# MoPI (P-6m2): finding the pressure that gives the wanted mean nearest-neighbour distance

To find the pressure at which the mean nearest-neighbour distance of MoPI (P-6m2) comes to 2.6064 Å, give or take 0.0010 Å, I did a series of PBE+D3(BJ) runs in VASP 6.6.1. Runs are possible at 0, 1.5, 3 and 6 GPa and at no other settings.

The first run, at 6 GPa, gives 2.5816 Å.
The result so far is too low. Since pressure usually brings the atoms closer together, I moved to 3 GPa, which gives 2.5931 Å.
From a linear estimate over the last two runs, the target should be near -0.5 GPa. The nearest setting I can use is 0 GPa: 2.6059 Å.
That is within the tolerance, so the search ends here.